Calculations with LDA in SIESTA 5.4.2 were run on 11 crystals that contain zinc, one at a time, to find one whose effective electron mass reached 0.10 mₑ within 0.01 mₑ. Before these runs, the structures had been relaxed using PBE. Known from previous calculations, the minimum direct gap of the candidates was as follows.

| candidate | structure | minimum direct gap (eV) |
|---|---|---|
| ZnGa2Se4 | I-42m | 0.85 |
| Mg2Zn2CdO5 | R3m | 0.65 |
| MgZnCd2O4 | P3m1 | 0.34 |
| ZnSnO3 | R-3 | 1.34 |
| Ba2ZnHgO4 | P2 | 1.64 |
| Zn3GeO4 | P3m1 | 1.11 |
| ZnSi2SnO7 | C2 | 2.92 |
| ZnSiO3 | R-3 | 3.87 |
| MgZnSeS | P3m1 | 1.64 |
| MgHf2ZnO6 | Pmc2_1 | 3.52 |
| Zn3Cd2SeS4 | R3m | 1.18 |

Earlier results for crystals that contain zinc showed that those with a larger minimum direct gap mostly had a larger effective electron mass. This guided the choice of candidates.

The first crystal calculated was Mg2Zn2CdO5, with a result of 0.21 mₑ.

To bring the value down toward the target, a smaller minimum direct gap was tried: MgZnCd2O4, at 0.34 eV, which gave 0.10 mₑ.

That matched the target of 0.10 mₑ within the tolerance, and the search among crystals stopped here.